### Locating the biaxial strain in the (001) plane at which Hf2Ti3N5 (Immm) reaches a set in-plane stress

At which biaxial strain in the (001) plane does the in-plane stress of Hf2Ti3N5 (Immm) reach -4.00 GPa, within 0.40 GPa? We answer this with CHGNet 0.3.0 calculations in the chgnet package. We can run the calculation at -1.6, -0.8, +0.8 and +1.6 %, but not at any other setting.

At -0.8 %, the first result is -1.89 GPa. So far the result is too high. It is known that more stretching needs more tensile stress. This points to -1.6 % as the next setting, which yields -3.88 GPa. That meets the target of -4.00 GPa within the tolerance. The search ends after two runs.